**Selection from crystals of space group Pnma by effective hole mass**

Calculations with PBE in VASP 6.6.1 were performed for one candidate at a time, to identify which of 9 crystals of space group Pnma has an effective hole mass of 0.63 mₑ within 0.03 mₑ.

The candidates and their minimum direct gaps, as obtained in earlier calculations, are as follows.

| candidate | minimum direct gap (eV) |
|---|---|
| Mg2SnS4 | 2.10 |
| Sc2PbTe4 | 0.73 |
| Bi2Te3 | 0.69 |
| Sc2PbS4 | 1.76 |
| Sc2PbSe4 | 1.33 |
| LaScO3 | 3.92 |
| Sr2ZnS3 | 2.43 |
| LiMgP | 1.09 |
| Sc2O3 | 1.98 |

For crystals of space group Pnma, earlier results indicate that the effective hole mass tends to be larger when the minimum direct gap is larger. This was used to select the next candidate. The first candidate is Sc2PbTe4, with an effective hole mass of 0.36 mₑ. The value lies below the target. Sc2PbS4, whose minimum direct gap is larger at 1.76 eV, was calculated next and gives 0.64 mₑ. The result matches the target of 0.63 mₑ within the tolerance, so this is the crystal sought.